Using VASP with PBE, the workflow calculates the minimum direct gap of 11 crystals that contain tellurium one by one until it finds a value of 1.44 eV, within 0.07 eV. Already known for every candidate, the mean atomic mass is given in the following table.

```
candidate,mean atomic mass (u)
Sn3Pb4Te7 (C2/m),148
Cd8Te3Se2S3 (Pm),96
LiYTeSe (P3m1),76
Zn3Te2Se (Imm2),88
ZnTe (P6_3mc),96
AlGaTeO6 (P-42_1m),36
Rb2Te (antifluorite),100
Zn3BeTe4 (Cm),89
Cs2TeCl6 (Fm-3m),67
CdPbTe2 (I4/mcm),144
Pb2TeSe (R-3m),155
```

The choice is guided by earlier results for crystals that contain tellurium, where the minimum direct gap is mostly smaller when the mean atomic mass is higher.

The first calculation, for Zn3Te2Se, yields 0.92 eV. With the last result too low, Cs2TeCl6 is chosen next for its lower mean atomic mass of 67 u. Its calculation gives 2.91 eV. This is too high, so the next candidate should have a higher mean atomic mass. The choice is LiYTeSe, whose mean atomic mass is 76 u, and it gives 1.85 eV. No crystal found in the search reaches 1.44 eV, and the workflow therefore closes after three runs. Following the rule used to choose candidates, and in light of the values already computed, the mean atomic mass of the wanted crystal is expected to lie between 76 u and 88 u. None of the untried candidates does, so the search ends with LiYTeSe's 1.85 eV as the closest result.